# Selecting from films that contain tantalum by surface energy

We are given 11 films that contain tantalum. We look for one whose surface energy equals 2.145 J/m² to within 0.080 J/m². Each candidate is calculated separately with MACE-MPA-0 in MACE 0.3.16. Earlier calculations give the mean nearest-neighbour distance of each candidate. The table below lists these values.

| candidate | crystal structure | film | mean nearest-neighbour distance (Å) |
|---|---|---|---|
| Ta2NbGe6(001) | C222 | 6.8 Å | 2.709 |
| ZrTaCN(11-20) | P3m1 | 9.4 Å | 2.172 |
| TaNbO5(010) | P2_1/m | 5.8 Å | 1.885 |
| ZrTa2C3(010) | Pmmn | 9.1 Å | 2.191 |
| Ta4WMo5(110) | P4/mmm | 4.5 Å | 2.653 |
| TaNbN(11-20) | P3m1 | 7.8 Å | 2.090 |
| TiTa2Nb2N5(100) | C2/m | 10.4 Å | 2.095 |
| Ta2NbC3(001) | Cmcm | 6.7 Å | 2.167 |
| TaNbC(11-20) | P3m1 | 6.2 Å | 2.108 |
| TaNb3O8(010) | Cmmm | 10.4 Å | 1.980 |
| TaMo5(010) | Cmmm | 13.5 Å | 2.720 |

Earlier results give us a guide for films that contain tantalum. The mean nearest-neighbour distance and the surface energy mostly rise together in them. So a larger mean nearest-neighbour distance points to a higher surface energy.

A first calculation for TaMo5(010) yields a surface energy of 2.924 J/m². The result exceeds the target. The next candidate should have a smaller mean nearest-neighbour distance. We take Ta4WMo5(110), whose mean nearest-neighbour distance is 2.653 Å, and obtain 2.612 J/m². Too high. Next comes ZrTa2C3(010), with a smaller mean nearest-neighbour distance of 2.191 Å. It yields 1.940 J/m². Consider the range that the search rule and the earlier results allow. The wanted mean nearest-neighbour distance lies between 2.191 Å and 2.653 Å. We check the untried candidates against this range. None of them falls inside it. The best result remains 1.940 J/m², obtained for ZrTa2C3(010).